### Looking for the right effective hole mass among crystals that contain indium

We're looking among 8 crystals that contain indium for one with an effective hole mass of 0.596 mₑ, to within 0.020 mₑ. We work through them one by one, using LDA in VASP. The table below collects the band gap of the candidates, as found in earlier calculations.

```
candidate     structure  band gap (eV)
GaInCdO4            R3m            0.7
Y2Sc2InN5          C2/m            0.6
AlInCu2Te4          I-4            0.6
GaIn2AsP2          Imm2            0.5
Y2Sc6AlInN10         P1            0.4
Al2Ga3InN6           Cm            2.0
AlGa6InAs6P2         Cm            0.6
YInN2          I4_1/amd            1.4
```

Earlier results for crystals that contain indium show that those with a larger band gap mostly have a larger effective hole mass. We can use that to guide the choice.

We begin with Al2Ga3InN6 and get an effective hole mass of 0.634 mₑ. The value being too high, the search turns to YInN2, which has a smaller band gap (1.4 eV). Its calculated value is 0.606 mₑ. So this is the crystal we were looking for.